We search 15 crystals of space group I-42m for a crystal with a volume per atom of 9.164 Å³, accepting deviations up to 0.600 Å³. Each candidate is calculated separately with SevenNet-0+D3(BJ) in SevenNet. For every candidate the mean atomic mass is known in advance, and it is given in the table below.

```
candidate   mean atomic mass (u)
ZrHf2SnS8                  68.62
Be2SiSnN4                  27.61
ZrHf2SnSe8                 99.89
LuYAl2O6                   41.38
ZnAl2SiAs4                 55.89
Zr3HfS8                    59.05
ZrHf2SnO8                  57.91
Li3PS4                     22.50
Mg2GaAgSe4                 67.76
Zr3HfSe8                   90.33
LaScAl2O6                  33.38
Zr3HfO8                    48.35
Zr2HfTiSe8                 86.71
LaAl2BiO6                  49.78
ZnIn2Se4                   87.27
```

In earlier results for crystals of space group I-42m, those with a higher mean atomic mass have mostly shown a larger volume per atom too, and the selection of candidates relies on this.

1. The search starts with Zr2HfTiSe8, whose volume per atom is calculated to be 22.692 Å³.
2. To bring the value down toward the target, a crystal with a lower mean atomic mass is chosen next: LaScAl2O6, at 33.38 u, which gives 10.175 Å³.
3. From the last two results on a straight line, the target lies at about 29.07 u in mean atomic mass. The run on Be2SiSnN4 (27.61 u) gives 9.495 Å³.

Since the value falls inside the tolerance, the search ends here with this crystal as the one sought.